For BAs (zinc blende), the aim is a pressure of −4.5 GPa, within 0.8 GPa. The question is what volume per atom gets there, and RPBE+D4 calculations in the unnamed plane-wave code answer it. Not every setting is open to calculation. Runs can be carried out at 12.808, 13.081, 13.354, 13.626 and 14.444 Å³ only.

The first run, at 13.354 Å³, gives −2.1 GPa. The result so far is too high, and physics points the way: a smaller volume means a higher pressure. Moving accordingly to 14.444 Å³ gives −11.0 GPa. A straight line through the last two runs reaches the target at about 13.65 Å³. The nearest available setting is 13.626 Å³, which gives −4.7 GPa. That meets the target within the tolerance, so no further runs are needed.